Which strain along [010] under uniaxial stress puts the minimum direct gap of LaTaN2O (Fmmm) at 1.13 eV, allowing 0.01 eV either way? Runs with r2SCAN in VASP provide the answer. Runs were possible at a fixed set of values, namely -2, -1, 0, +1 and +2 %.

We start at 0 %. The result is 1.10 eV. That is too low. A single run does not show which way to go, so a second run follows at −2 %. It gives 1.16 eV. By a linear estimate, the target lies near −1.0 %. The next run uses the closest setting, −1 %. It returns 1.13 eV. That counts as a match for 1.13 eV. The search stops after three runs.

The table that follows sums up the runs, from first to last.

| strain (%) | minimum direct gap (eV) |
|---|---|
| 0 | 1.10 |
| −2 | 1.16 |
| −1 | 1.13 |